Target: a minimum direct gap of 2.34 eV for TiWO5 (Cc), within 0.01 eV. The biaxial strain in the (100) plane is varied, and each run is calculated with PBE in VASP. Results can be obtained for 0, +0.8, +1.6 and +2.4 %, but not for intermediate or other settings.

We start at 0 % and obtain 2.19 eV.

With the value of the first run too low at the extreme setting, the search can proceed in one direction only. It continues with +0.8 %, giving 2.27 eV.

The last two runs, joined by a straight line, point to about +1.50 %. The nearest setting, +1.6 %, gives 2.34 eV.

The run at +1.6 % gives 2.34 eV and meets the target of 2.34 eV, after three runs.